At which biaxial strain in the (001) plane does the mean nearest-neighbour distance of MgTi2O4 (spinel) reach 1.971 Å, within 0.001 Å? Calculations with PBEsol in VASP answer this. Runs are possible only at -2.4, -1.6, -0.8 and 0 %.

We begin at 0 % and get 1.973 Å.

At this point the value is too high. The next setting follows from a known fact: stretching a crystal usually moves its atoms apart. So we take −0.8 %. This gives 1.968 Å. The results for −0.8 % and 0 % bracket 1.971 Å. Both miss the tolerance. We report 0 % as the closest, with 1.973 Å. A straight line through the two results gives about −0.32 % for the target.